### Status of the search among crystals that contain antimony for a wanted transverse speed of sound

My aim is a crystal among 12 crystals that contain antimony with a transverse speed of sound of 3.39 km/s, give or take 0.03 km/s. I run optB88-vdW calculations in CP2K 2026.2 for one candidate after another.

I start from earlier calculations, which give the volume per atom for every candidate:

| candidate | volume per atom (Å³) |
|---|---|
| AlInSbAs (P3m1) | 30.0 |
| AlGaSbP (Pmm2) | 25.3 |
| AlGaInSb3 (P3m1) | 32.6 |
| Ca6BiSbN2 (Fm-3m) | 23.3 |
| Al2Ga2Sb3P (Cmm2) | 27.7 |
| In2SbAs (R3m) | 33.5 |
| ZnGeSbP (I2_12_12_1) | 25.3 |
| Al2SbAs (R3m) | 26.8 |
| AlGa3Sb3P (R3m) | 27.8 |
| Al3GaSb3P (R3m) | 27.6 |
| AlSb (zinc blende) | 30.3 |
| AlIn2Sb2As (I-4m2) | 32.3 |

I used a trend from earlier results for crystals that contain antimony. Those with a larger volume per atom mostly have a lower transverse speed of sound.

I started with In2SbAs. Its transverse speed of sound comes out as 1.93 km/s. The value is too low. So the next pick is Ca6BiSbN2, whose volume per atom is smaller, at 23.3 Å³. It gives 3.40 km/s. With this result, I have found the crystal I was looking for, after two runs.